Finding the strain along [001] under uniaxial stress that gives WSi2 (I4/mmm) the wanted density

For WSi2 (I4/mmm), the strain along [001] under uniaxial stress is varied until the density is 9.80 g/cm³ within 0.01 g/cm³. Each run is a PBE calculation in Quantum ESPRESSO. We can run at -3.6, -2.4, -1.2 and 0 %, nothing in between.

At −2.4 % the result is 9.88 g/cm³. Stretching a crystal usually lowers its density. With the current value too high, that points to 0 %, which gives 9.73 g/cm³. Following a straight line through the last two runs, about −1.1 % should hit the target. At −1.2 %, the nearest setting available, the result is 9.81 g/cm³. The search ends with this run, as the result lies within the tolerance.